# Selecting a crystal from the crystals of space group R3m by its density

Among 15 crystals of space group R3m, we searched for one with a density of 4.77 g/cm³, within 0.30 g/cm³, calculating one candidate at a time with the unnamed plane-wave code at the r2SCAN+SOC level.

The mean atomic mass of each candidate, which was already known, is listed in the following table.

| candidate | mean atomic mass (u) |
|---|---|
| Y2O3 | 45.16 |
| Ti7NbC4 | 39.67 |
| BaNiIr2 | 145.12 |
| AgCSN | 41.49 |
| Cd2TeSe | 107.85 |
| Ga3InBAs5 | 70.94 |
| Mg2TeSe | 63.80 |
| ZnInAsTe | 95.68 |
| Si6GeC | 31.64 |
| ZnInPTe | 84.69 |
| BaZn2Ni | 81.70 |
| ScBN2 | 20.95 |
| TaMoCN | 75.73 |
| Al2O3 | 20.39 |
| MgZnIN | 57.65 |

Earlier results for crystals of space group R3m show that those with a higher mean atomic mass mostly have a higher density. This guides the choice among the candidates. For the first candidate, TaMoCN, the calculation gives 11.62 g/cm³. As the result is too high, Al2O3 was taken next because of its lower mean atomic mass, 20.39 u, and it gives 3.75 g/cm³. On a linear estimate from the two most recent results, the target corresponds to a mean atomic mass near 27.56 u. The closest remaining candidate is Si6GeC, at 31.64 u. Its result is 2.90 g/cm³. This result for Si6GeC goes against the rule of thumb, moving away from the target, and so the mean atomic mass cannot be all that matters. With the result below the target, we turned to MgZnIN, whose mean atomic mass of 57.65 u is higher, and found 5.59 g/cm³. A linear estimate from the last two results places the target near a mean atomic mass of 49.72 u. The closest remaining candidate is Y2O3, with 45.16 u. It gives 4.94 g/cm³. As this value agrees with 4.77 g/cm³ within the tolerance, this is the crystal sought, and the search ends here.